At which strain along [0001] under uniaxial stress does AlB2AsP2 (P3m1) reach a maximum zone-centre phonon frequency without LO shift of 722.55 cm⁻¹, within 2.00 cm⁻¹? This is determined by calculations with PBE in VASP 6.6.1. Calculations are available only at -1.2, 0, +1.2 and +2.4 %.

Starting value: 707.88 cm⁻¹ at +2.4 %. +1.2 % is run second. The first run used an extreme setting and gave too low a value, which leaves only settings on one side. The value for +1.2 % is 723.43 cm⁻¹. This is within the tolerance, and the search ends. The interpolated setting for exactly 722.55 cm⁻¹ is about +1.27 %.